**Target band gap: candidates among crystals that contain hafnium**

The task is to find a band gap of 3.70 eV, within 0.20 eV, among 13 crystals that contain hafnium. Candidates are calculated one at a time using SCAN in VASP. All crystals entered the calculations in structures previously relaxed with PBE. For every candidate, the mean atomic mass is known beforehand and given below.

| candidate | structure | mean atomic mass (u) |
|---|---|---|
| SrHfO3 | cubic perovskite | 63 |
| HfSiN2O | Cm | 50 |
| HfTaSi4 | F222 | 79 |
| Ba2ZrHfO6 | P4/mmm | 64 |
| CaHfTiPbO6 | P-42_1m | 57 |
| Sr2HfTiO6 | Amm2 | 50 |
| Zr3HfO8 | R-3m | 48 |
| Ba4HfO6 | R-3c | 75 |
| HfTiPb2O6 | P4mm | 74 |
| LiHf2BiO6 | C2/m | 67 |
| Sr2HfSnO6 | P4/mmm | 57 |
| HfTiCoSi2 | I-4m2 | 68 |
| HfTiSi2Ge2 | F222 | 71 |

Earlier results for crystals that contain hafnium show that those with a higher mean atomic mass mostly have a smaller band gap. This guides the choice of candidates.

The first candidate is Sr2HfTiO6, and its band gap comes out as 3.16 eV. Since the value is below the target, we turn to Zr3HfO8, with a lower mean atomic mass of 48 u. It returns 3.86 eV. This crystal falls within the tolerance and is therefore the match. The search took two runs.